The task is to find the pressure at which the Drude plasma energy of RhO2 (rutile) reaches 3.741 eV, within 0.004 eV. We answer this with r2SCAN calculations in the unnamed plane-wave code. In this workflow the setting can take the values 0, 1.5, 3 and 6 GPa and nothing in between.

The first run, at 1.5 GPa, gives 3.718 eV. The value is too low. With only one run we cannot tell the direction, so we try 6 GPa next and get 3.780 eV. A linear estimate based on the last two runs points to about 3.2 GPa. At 3 GPa, the closest setting available, we obtain 3.740 eV. With that, the target is reached within the tolerance and the workflow stops.